Finding a desired surface energy among films with (111) faces

We search 14 films with (111) faces for a surface energy of 2.34 J/m². The tolerance is 0.09 J/m². Candidates are calculated one after the other with PBE in GPAW.

For each candidate, the mean nearest-neighbour distance is known from earlier calculations. The values are as follows.

| candidate | crystal structure | film | mean nearest-neighbour distance (Å) |
|---|---|---|---|
| Cu(111) | fcc | 10.5 Å | 2.564 |
| ScPt3(111) | Cu3Au type | 9.2 Å | 2.784 |
| Au(111) | fcc | 7.2 Å | 2.952 |
| LiCd(111) | Fd-3m | 15.5 Å | 2.842 |
| Cs2TeCl6(111) | Fm-3m | 18.7 Å | 2.830 |
| CeO2(111) | fluorite | 6.3 Å | 2.322 |
| BaCl2(111) | fluorite | 4.3 Å | 3.220 |
| Rb2Se(111) | antifluorite | 13.8 Å | 3.508 |
| Fe(111) | bcc | 7.3 Å | 2.396 |
| Be2B(111) | antifluorite | 7.9 Å | 1.931 |
| VPt3(111) | Cu3Au type | 4.5 Å | 2.549 |
| Zr(111) | fcc | 10.3 Å | 3.081 |
| Sr3Ca(111) | Cu3Au type | 6.8 Å | 3.961 |
| MnNi3(111) | Cu3Au type | 6.2 Å | 2.494 |

The choice follows a trend from earlier results for films with (111) faces: where the mean nearest-neighbour distance is larger, the surface energy is mostly lower.

We start with Fe(111). It gives 2.76 J/m². Since the value is too high, we try VPt3(111). Its mean nearest-neighbour distance of 2.549 Å is larger. The result is 1.59 J/m². A straight line gives about 2.451 Å for the mean nearest-neighbour distance. Among the remaining crystals, MnNi3(111) (2.494 Å) is nearest. The result is 2.06 J/m². The search ended without a match. The results so far and the search rule place the wanted mean nearest-neighbour distance between 2.396 Å and 2.494 Å. No untried candidate falls in that range. The closest result was that of MnNi3(111), at 2.06 J/m².